The aim is to identify the pressure for which the lattice parameter c of TaSbO5 (I4mm) equals 9.273 Å to within 0.030 Å. This is addressed by calculations with VASP 6.6.1 at the PBEsol level. The settings accessible to the calculations are restricted to 0, 3, 6 and 9 GPa.

The initial run is performed at 6 GPa and gives 8.917 Å. Because pressure usually shortens the lattice parameters, and the current value is too low, the search was moved to 0 GPa. There, 9.260 Å was obtained. This is within the tolerance of the target, 9.273 Å, and the search was ended after two runs.